Finding the biaxial strain in the (0001) plane at which Si3C (P3m1) reaches a target volume per atom

At which biaxial strain in the (0001) plane does the volume per atom of Si3C (P3m1) come to 14.24 Å³, within 0.02 Å³? Calculations with Tersoff, run in LAMMPS 22 Jul 2025, are used to settle this. No runs can be made between the listed settings, which are -1, -0.5, 0, +0.5 and +1 %.

The first run, at 0 %, gives 14.43 Å³. The value obtained so far is too high. Because stretching a crystal usually gives it more volume, the search moves to -0.5 %, which gives 14.33 Å³.

Following a straight line through the previous two runs, the target should lie near -0.95 %. The nearest setting that can be used is -1 %, and it yields 14.23 Å³. This meets the target within the allowed tolerance, and the search ends with three runs in total.